This search looks for the biaxial strain in the (001) plane at which the density of GdGa (Cmcm) equals 7.898 g/cm³ within 0.007 g/cm³. Each run is a PBEsol calculation in VASP. Calculations can be run at -0.5, 0, +0.5 and +1 %, but not at values in between or beyond these.

At +1 %, the first calculation yields 7.858 g/cm³. The value so far is too low. Since stretching a crystal usually lowers its density, I moved to 0 %, which gave 7.951 g/cm³.

The straight line through the last two results crosses the target at about +0.57 %. At the nearest setting, +0.5 %, I get 7.903 g/cm³. The value is within the tolerance, which completes the search in three runs.